Finding a crystal of chosen net spin moment per atom among films with (001) faces that contain tellurium

Calculations with PBEsol in VASP 6.6.1 are run on one candidate at a time to find which of 8 films with (001) faces that contain tellurium has a net spin moment per atom of 3.49 μB, within 0.03 μB.

Below is the mean nearest-neighbour distance of each candidate, taken from earlier calculations.

| candidate | crystal structure | film | mean nearest-neighbour distance (Å) |
|---|---|---|---|
| Ce2TeS(001) | – | 12 Å, S at the surface | 2.9240 |
| Ce2TeN(001) | – | 12 Å, N at the surface | 2.5185 |
| NiSnTe2(001) | – | 13 Å, Ni at the surface | 2.6502 |
| EuTe(001) | rock salt | 15.9 Å | 3.1542 |
| FeTe2(001) | Pnnm | 9.6 Å | 2.4474 |
| CeTe(001) | – | 12 Å, Te at the surface | 3.0868 |
| Ce2PTe(001) | – | 12 Å, P at the surface | 2.9305 |
| CrGeTe2(001) | Pnnm | 4.0 Å | 2.7108 |

In films with (001) faces that contain tellurium, as earlier results show, a larger net spin moment per atom mostly accompanies a larger mean nearest-neighbour distance. The search uses this as a guide.

First comes Ce2PTe(001). Its net spin moment per atom is 0.50 μB. That is too low. The next candidate has a larger mean nearest-neighbour distance: EuTe(001) (3.1542 Å), which gives 3.49 μB. This crystal is the one sought, and the search ends.